At which biaxial strain in the (110) plane does the density of RuO2 (rutile) equal 6.959 g/cm³, within 0.008 g/cm³? The question is answered by r2SCAN calculations in VASP. The admissible settings for a run are limited to -0.5, 0, +0.5 and +1 %.

The initial run is made at 0 % and gives 7.064 g/cm³.

At this stage the result was too high. It is known that stretching a crystal usually lowers its density. Accordingly, the search moved to +0.5 %, where the calculated value was 7.011 g/cm³.

A linear estimate from the last two runs places the target near +0.99 %. The closest available setting is +1 %, which gives 6.958 g/cm³.

This result lies within the tolerance, and the search ended.